## On the pressure at which ZrNb5N6 (Cmmm) attains a set mean nearest-neighbour distance

The pressure is to be found at which ZrNb5N6 (Cmmm) has a mean nearest-neighbour distance of 2.1715 Å, within 0.0020 Å. Calculations are done with PET-MAD-S 1.6 in UPET 0.3.1. Only the settings 0, 3, 6, 9 and 12 GPa can be used for runs.

First, 0 GPa is tried, giving 2.1862 Å. The value so far is too high. Since pressure usually brings the atoms closer together, 3 GPa was run next. It gave 2.1779 Å. The last two runs, joined by a straight line, point to about 5.3 GPa. At 6 GPa, the nearest available, 2.1701 Å is obtained. The target is reached within the tolerance, and the search is stopped.